### Looking among crystals of three elements for one with a given effective hole mass

Here 14 crystals of three elements are screened for an effective hole mass of 1.374 mₑ, with a tolerance of 0.080 mₑ, by calculating one candidate after the other with PBE in SIESTA 5.4.2. The crystal structures were relaxed beforehand with LDA. The candidates and their band gaps, as obtained in earlier calculations, are as follows:

| candidate | band gap (eV) |
|---|---|
| ZnPbS2 (R3m) | 0.6 |
| MgZnO2 (P3m1) | 1.8 |
| LuTaO4 (Pc) | 3.6 |
| ZrSi5N8 (Pm) | 2.6 |
| WAs2O7 (P2_1/c) | 2.7 |
| Mg7ZnO8 (Cmmm) | 3.8 |
| Si5PbN8 (Pm) | 1.8 |
| ScAlO3 (R3c) | 4.8 |
| La2Si3O9 (P6_3/m) | 4.5 |
| Ca3W2O9 (R-3c) | 3.3 |
| MgPbS2 (R3m) | 1.2 |
| LuTaO4 (P-4m2) | 2.0 |
| NaAu3S2 (Fd-3m) | 0.4 |
| Ga5As4P (I-4) | 1.2 |

In earlier results for crystals of three elements, those with a larger band gap have mostly had a larger effective hole mass as well, and this guides the choice here.

1. For the first candidate, MgPbS2, the calculated effective hole mass is 0.687 mₑ.
2. Being too low, this calls for a candidate with a band gap that is larger. LuTaO4 (P-4m2), at 2.0 eV, gives 1.397 mₑ.

This is the crystal we were looking for, so the search stops here.